Which of 11 crystals of space group P6/mmm has a maximum zone-centre phonon frequency without LO shift of 365.26 cm⁻¹, within 20.00 cm⁻¹? To find out, we run PET-MAD-S 1.6 calculations in UPET, one candidate per run. Each candidate comes with a known mean atomic mass:

| candidate | mean atomic mass (u) |
|---|---|
| SrCaPt10 | 173.2 |
| LiZnC12 | 15.5 |
| NbB2 | 38.2 |
| NaAlGa3 | 51.8 |
| NaAlAg3 | 74.7 |
| Li2La | 50.9 |
| LaTiAl4 | 49.1 |
| Li2Ag | 40.6 |
| LuRu3Si2 | 89.1 |
| BaSb2 | 127.0 |
| KIn9Co2 | 99.2 |

Going by earlier results for crystals of space group P6/mmm, those whose mean atomic mass is higher mostly have a maximum zone-centre phonon frequency without LO shift that is lower. That steers the next pick. The search opens with NaAlGa3, with a maximum zone-centre phonon frequency without LO shift of 293.23 cm⁻¹. The result lies below the target. The next candidate therefore has a lower mean atomic mass, namely Li2Ag at 40.6 u, and gives 398.40 cm⁻¹. A linear estimate from the last two results suggests a mean atomic mass of roughly 44.1 u. The nearest remaining candidate is LaTiAl4, with 49.1 u, and it gives 366.36 cm⁻¹. So this is the crystal we were looking for.